Looking for the biaxial strain in the (11-20) plane that gives SiC (wurtzite) a volume per atom of 10.043 Å³ (within 0.020 Å³). Using Tersoff in LAMMPS. The available settings are 0, +0.8, +1.6 and +2.4 %. Nothing in between can be run.

Started at 0 %. Result: 9.797 Å³. +0.8 % is next, because stretching a crystal usually gives it more volume and the value so far is too low. It gives 9.921 Å³. A line through the last two points hits the target near +1.59 %. Closest option is +1.6 %. Got 10.046 Å³. This meets the target of 10.043 Å³. Done after three runs.